## Tuning the volume per atom of ZrHf2TiO8 (I-4) by biaxial strain in the (100) plane

We search for the biaxial strain in the (100) plane that brings the volume per atom of ZrHf2TiO8 (I-4) to 10.687 Å³ within 0.030 Å³, using CHGNet 0.3.0+D3(BJ) in the chgnet package. Runs are available at -2.4, -1.2, 0, +1.2 and +2.4 % and at no other setting.

Our first run uses 0 % and returns 10.961 Å³.

It is known that stretching a crystal usually gives it more volume. As the present result is too high, the search continues with -2.4 % and finds 10.674 Å³.

This is within the tolerance, so the search ends.